This search looks among 12 crystals of space group Pm that contain carbon for one with a formation energy of 0.51 eV/atom, within 0.06 eV/atom. Candidates are calculated one by one with r2SCAN in the unnamed code.

The table below gives the mean atomic mass of each candidate, which is already known.

```
candidate    mean atomic mass (u)
Ta2WCN2                     97.63
Hf2Ta3NbC6                  88.73
Ta2NbCN2                    82.47
Si3SnPbC3                   55.77
Si3CN4                      19.04
SiC3N4                      15.02
TiTaNbCN2                   60.29
Ta5Nb3C2N2                 102.96
Si3Sn2C3                    44.71
Ta2NbMoC3                   83.83
Si4Ge3Sn4C5                 54.07
ZrHfCN                      73.93
```

We choose candidates using a trend in earlier results for crystals of space group Pm that contain carbon. In these, the formation energy is mostly lower when the mean atomic mass is higher.

The search begins with Ta2WCN2. Its formation energy is -0.77 eV/atom. This is too low, so the next candidate has a lower mean atomic mass: Si3Sn2C3, with 44.71 u. It gives 0.72 eV/atom. Joining the last two results by a straight line points to a mean atomic mass near 52.17 u. Si4Ge3Sn4C5 is nearest among those left, with 54.07 u, and gives 0.47 eV/atom. This crystal is the one we looked for. The search ends here.